The surface energy of NaBiS2 (R-3m) was to be brought to 0.41 J/m², within 0.01 J/m², by choice of the thickness of a film with (11-20) faces. The runs used r2SCAN in the unnamed code. No runs were possible between or beyond the listed settings, which were 4.1, 8.1, 12.2 and 16.3 Å.

The search began at 4.1 Å, which gave 0.30 J/m².
With the first run already at the end of the available settings and its result too low, only one side was left to search. The run at 8.1 Å followed and gave 0.41 J/m².
The result fell within the tolerance, and no further runs were needed.